# Finding the biaxial strain in the (0001) plane that gives WMoTeS3 (P3m1) a chosen strain normal to the plane

Here we search for the biaxial strain in the (0001) plane that brings the strain normal to the plane of WMoTeS3 (P3m1) to 1.38 %, to within 0.10 %. Each trial is a calculation with PET-OMat-S+D3(BJ) in UPET 0.3.1. Only -3, -1.5, +1.5 and +3 % are available as settings for the runs, and any answer must be chosen from among them.

A first run at +3 % gives us -1.59 %. With a value that is too low, we can use what physics tells us to pick the next setting. In this case a crystal that is stretched in a plane usually gets thinner across it, which points toward +1.5 %, and that setting gives -0.84 %. Using a straight line through the last two points, we estimate that the target lies at about -2.9 %. The run at -3 %, the nearest available setting, yields 1.37 %. The result lies within the tolerance, which means the search is finished. Reaching 1.38 % took three runs.